**Searching crystals that contain indium for a target mean nearest-neighbour distance**

Using SevenNet 0.13.0 with SevenNet-0, mean nearest-neighbour distance is calculated candidate by candidate to find which of 9 crystals that contain indium reaches 2.621 Å within 0.020 Å.

Each candidate's mean atomic mass, available beforehand, is tabulated below.

```
candidate          mean atomic mass (u)
In2CuAgPd4 (Pm)                  103.34
InAgSn2O6 (I-42m)                 55.61
AlGa3InAs5 (Imm2)                 72.56
InAu4Pd7 (P-43m)                 137.30
LiInO (P4/mmm)                    45.92
In2Ag2Se3S (C2)                   89.29
AlGaIn3P5 (Imm2)                  59.60
Sc3InN4 (R-3m)                    38.21
In3BiO6 (R3)                      64.94
```

The choice of candidates relies on a trend from earlier results for crystals that contain indium: a higher mean atomic mass mostly goes with a larger mean nearest-neighbour distance.

Starting with InAgSn2O6 yields 2.143 Å. Next is In2CuAgPd4, whose mean atomic mass of 103.34 u is higher. Its result is 2.782 Å. Linear estimation from the latest pair suggests a mean atomic mass near 91.31 u, so In2Ag2Se3S (89.29 u) is next, yielding 2.582 Å. Combining the completed calculations with the search criterion places the mean atomic mass of the sought crystal between 89.29 u and 103.34 u. None of the untested candidates lies within this window. Among the crystals computed so far, In2Ag2Se3S came closest, with 2.582 Å.